## Picking a crystal by formation energy from among crystals that contain gallium

We have 11 crystals that contain gallium, and we want the one whose formation energy comes to -0.187 eV/atom, give or take 0.040 eV/atom. Each candidate gets its own PET-OMat-S calculation in UPET 0.3.1.

Here is the mean nearest-neighbour distance for each candidate, known from earlier calculations:

| candidate | mean nearest-neighbour distance (Å) |
|---|---|
| MgGa6Co6 (P6/mmm) | 2.5050 |
| Al5GaN6 (P-6m2) | 1.9147 |
| HfCrGa4 (Pmmm) | 2.6328 |
| Y2AlGaN4 (I-4) | 2.0268 |
| NbGaNi2 (P4/mmm) | 2.5567 |
| GaCu2Ir (Heusler) | 2.5845 |
| Al2GaTlSb4 (P-4m2) | 2.7340 |
| Ga4InSb5 (Cm) | 2.7063 |
| YMnGa (P4/nmm) | 2.7102 |
| SrGa2As2 (P2_1/c) | 2.6428 |
| ScAl4Ga3N8 (R-3m) | 2.0733 |

Among crystals that contain gallium, earlier results show that a larger mean nearest-neighbour distance mostly comes with a higher formation energy. This guides which candidate we try next.

Starting with GaCu2Ir, the formation energy is 0.022 eV/atom.

The result exceeds the target, so a smaller mean nearest-neighbour distance is needed. MgGa6Co6 has 2.5050 Å and gives -0.201 eV/atom.

That settles it: this is the crystal we were looking for, found after two runs.